This search determined the biaxial strain in the (10-10) plane at which the volume per atom of Pd (hcp) equalled 14.952 Å³ within 0.030 Å³, using EAM in LAMMPS. At no setting other than -2, -1, 0, +1 and +2 % was a run possible.

At 0 %, the starting point, the result was 14.825 Å³. The value so far was too low. Since stretching a crystal usually gives it more volume, the next run used +2 %, which gave 15.107 Å³. The straight line through the two most recent results crossed the target near +0.9 %. At +1 %, the nearest available setting, the result was 14.961 Å³. This was within the tolerance, and the search ended.